Calculations (LDA, SIESTA 5.4.2) are used to find at which strain along [1-100] under uniaxial stress the density of InAgO2 (R-3m) equals 7.40 g/cm³, to within 0.01 g/cm³. The available settings are limited to -2.4, -1.2, 0, +1.2 and +2.4 %.

A first run at 0 % gives 7.36 g/cm³.

Result so far: too low. It is known that stretching a crystal usually lowers its density. Accordingly, −1.2 % was run next and gave 7.40 g/cm³. The value is within the tolerance, and the search was stopped here, after two runs.